On the biaxial strain in the (001) plane required for a prescribed density of OsO2 (rutile)

Calculations with PET-OMAD-S in UPET are used to find the biaxial strain in the (001) plane at which the density of OsO2 (rutile) is 11.412 g/cm³, within 0.020 g/cm³. Only the settings 0, +1, +2 and +3 % are accessible to the calculations.

The first run, at 0 %, gives 11.699 g/cm³. The current value is too high. It is known that stretching a crystal usually lowers its density. The search therefore moves to +2 %, which yields 11.424 g/cm³. With this result inside the tolerance, the search ends.